### Which pressure gives SiS2 (CdI2 type) the band gap we want?

For SiS2 (CdI2 type), which pressure gives a band gap of 0.843 eV, within 0.030 eV? I find out by running LDA calculations in ABINIT. Keep in mind that the calculations cover just 0, 2, 4 and 8 GPa. Values in between were not computed.

At 0 GPa, the first result is 1.197 eV.
My first run already used a setting at one end of the range, and its value came out too high. That leaves only settings on one side, so I try 2 GPa next. It gives 1.022 eV.
Drawing a straight line through the last two results, I expect the target near 4.0 GPa. I run the closest available setting, 4 GPa, and get 0.834 eV.
That is within the tolerance, which ends the search.

Here are all of these runs in one table, in the order I carried them out.

```
pressure (GPa),band gap (eV)
0,1.197
2,1.022
4,0.834
```